Selection from crystals that contain tungsten by electron–phonon coupling constant

Calculations with PBEsol in the unnamed plane-wave code were performed for one candidate at a time, to identify which of 13 crystals that contain tungsten has an electron–phonon coupling constant of 0.65 within 0.02.

The candidates and their Fermi velocities, as obtained in earlier calculations, are as follows.

```
candidate  structure  mean Fermi velocity (×10⁵ m/s)
WMoC2          P-3m1                             3.6
TiAlIrW        F-43m                             3.2
TaWMo2       Heusler                             7.3
TaWC2           Imm2                             3.4
W2Mo           P-3m1                             7.9
TaW        CsCl type                             7.2
WMoGeC          P3m1                             4.6
WMo           P4/nmm                             5.3
WSiGe           I4mm                             5.0
IrRuWMo         Pmmm                             6.1
WP           WC type                             6.9
TaWC            P3m1                             6.7
VWC2            Pmm2                             3.0
```

The choice of candidates relied on earlier results for crystals that contain tungsten, in which the electron–phonon coupling constant is mostly smaller where the Fermi velocity is higher.

The search starts with W2Mo, which gives 0.32.

Too low. Moving to a lower Fermi velocity, the next candidate is WMoGeC (4.6 ×10⁵ m/s), which yields 0.34.

The result is too low. The next candidate, TiAlIrW, has a lower Fermi velocity (3.2 ×10⁵ m/s) and gives 0.64.

With this result within the tolerance, the search is complete. It required three runs.